Status of the search among crystals that contain arsenic for a wanted mean nearest-neighbour distance

Among 9 crystals that contain arsenic, I am looking for one with a mean nearest-neighbour distance of 2.4554 Å, within 0.0100 Å. I calculate the mean nearest-neighbour distance one candidate at a time with SCAN in VASP. For every candidate I already have the mean atomic mass, given in this table.

| candidate | structure | mean atomic mass (u) |
|---|---|---|
| RbLuAsI | R3m | 115.6 |
| Ni2SbAs | P-6m2 | 78.5 |
| Al3Ga4As6P | R3m | 60.0 |
| AlIn4AsP4 | Imm2 | 68.5 |
| Ag2PbAsI | P3m1 | 125.0 |
| In2AsP | Pmn2_1 | 83.9 |
| AlBAsN | R3m | 31.7 |
| MgPbAs2 | P3m1 | 95.3 |
| Ga3AlAs4 | P-43m | 67.0 |

To choose the next candidate, I relied on earlier results for crystals that contain arsenic: in these, a higher mean atomic mass mostly comes with a larger mean nearest-neighbour distance.

The first calculation, for Ag2PbAsI, gives 2.7297 Å. The value is above the target. I therefore chose MgPbAs2, with its lower mean atomic mass of 95.3 u, and got 2.6218 Å. From a linear estimate over the last two runs, the mean atomic mass should be about 49.5 u. The closest remaining candidate is Al3Ga4As6P at 60.0 u, which gives 2.4315 Å. A straight line through the last two results puts the target at a mean atomic mass of about 64.4 u. Of the remaining candidates, Ga3AlAs4 comes nearest (67.0 u), and it gives 2.4532 Å. I therefore ended the search here, since this is the crystal I set out to find.